The task is to find which of 14 crystals that contain lead has a Young's modulus of 42 GPa, within 7 GPa. The Young's modulus is calculated for one candidate at a time, with SevenNet-0 in SevenNet 0.13.0. The formation energy of every candidate is known from earlier calculations. It is listed below.

```
candidate,formation energy (eV/atom)
YPbPS (P4/mmm),-1.05
TiSnPb2O6 (P4/mmm),-1.86
ZrPbS2F2 (P4mm),-1.88
ZrRuPb2O6 (C2/m),-1.71
Cu2SnPbTe4 (I-4),-0.20
PbSO4 (Pmn2_1),-1.49
ZrTi2Pb3O9 (P4mm),-2.38
Zn5PbSe6 (P3m1),-0.66
TiPbTeO2 (P4/mmm),-1.25
HfTiPb2O6 (P4/mmm),-2.44
SnPb2SeS2 (Cm),-0.51
ZrSnPb2O6 (P4/mmm),-1.91
CaPbS2 (R-3m),-1.33
Sn4PbTe4Se (I4/mmm),-0.37
```

Earlier results for crystals that contain lead show a trend. Those with a higher formation energy mostly have a lower Young's modulus. This guides the choice. The rule applies only to crystals that contain lead.

The search starts with HfTiPb2O6. The result is 212 GPa.

The result is above the target. So a crystal with a higher formation energy comes next: Zn5PbSe6, at -0.66 eV/atom. It yields 38 GPa.

This is the crystal sought. The search is complete.